For ScAuSi (P-6m2), we look for the biaxial strain in the (0001) plane that brings the mean nearest-neighbour distance to 2.5807 Å, to within 0.0020 Å, using PET-MAD-S 1.6 calculations in UPET 0.3.1. For this, the options are -1.5, -1, -0.5 and 0 %, with nothing outside that list.

The first run, at 0 %, gives 2.6107 Å. The current value is too high. It is known that stretching a crystal usually moves its atoms apart, so -0.5 % is the sensible next setting. It gives 2.6007 Å. A straight line through the last two runs reaches the target at about -1.50 %. The nearest available setting is -1.5 %, which gives 2.5806 Å. Close enough to 2.5807 Å, so no further runs are needed.